Selecting from crystals of four elements by their formation energies

Which of 16 crystals of four elements has a formation energy of −1.0207 eV/atom, within 0.1000 eV/atom? To find out, the formation energy is calculated with PBE in the unnamed code for one candidate at a time. The table that follows lists the volume per atom of each candidate, taken from earlier calculations.

```
candidate            volume per atom (Å³)
HfRuPb2O6 (P4mm)                    13.63
HfSi2GeO8 (I-4m2)                   10.44
Ba4ZnCdSn2 (R-3m)                   37.65
KLiAu2S2 (Amm2)                     26.59
LaHf2CuO6 (P4/mmm)                  13.80
KLaTa2O6 (P4/mmm)                   13.33
LiH2ClO (Cmcm)                      11.51
La2Ga5In5Pt (I-4m2)                 24.44
CsRbNi2Cl6 (P-6m2)                  27.25
InAgSnO4 (Pmc2_1)                   13.76
Y2Sc3In3N8 (Pmm2)                   12.91
NaNbH3O (P-1)                       11.93
Al3Ga3Sb2As4 (Cm)                   25.62
Al2Ga2Sb3As (Pm)                    28.32
GaInAg2O4 (P-6m2)                   13.89
ScTaFe3Pt3 (P-4m2)                  14.70
```

Earlier results for crystals of four elements show that those with a larger volume per atom mostly have a higher formation energy. This trend guides the choice of candidates.

1. The search starts with InAgSnO4. Its formation energy is −1.1993 eV/atom.
2. The result lies below the target. The next candidate therefore has a larger volume per atom, namely ScTaFe3Pt3 at 14.70 Å³, and gives −0.5413 eV/atom.
3. Being too high, the value points to a smaller volume per atom. Accordingly, LaHf2CuO6 (13.80 Å³) is calculated next, giving −2.7780 eV/atom.
4. Below the target as it is, this result calls for a crystal with a larger volume per atom. The choice falls on GaInAg2O4, with 13.89 Å³, which gives −1.0828 eV/atom.

With this result inside the tolerance, the search among the crystals stops here.